Finding the pressure that gives NbC (rock salt) a target mean nearest-neighbour distance

The goal is the pressure that brings the mean nearest-neighbour distance of NbC (rock salt) to 2.2127 Å, within 0.0009 Å. We calculate with PBEsol in Quantum ESPRESSO 7.5. The data set contains runs at 0, 2, 4 and 6 GPa only.

The first run, at 0 GPa, gives 2.2237 Å. Because the value is too high and pressure usually brings the atoms closer together, the search chooses 2 GPa next. That run returns 2.2191 Å. A straight line through the two latest runs hits the target at roughly 4.8 GPa. At 4 GPa, the nearest available setting, the result is 2.2147 Å. We keep the direction and extend the step to 6 GPa, which returns 2.2103 Å. Between 4 GPa and 6 GPa the result passes the target of 2.2127 Å, but both values stay outside the tolerance and no further setting is available. The best result is 2.2147 Å, at 4 GPa. A straight line through the two results reaches the target at about 4.9 GPa.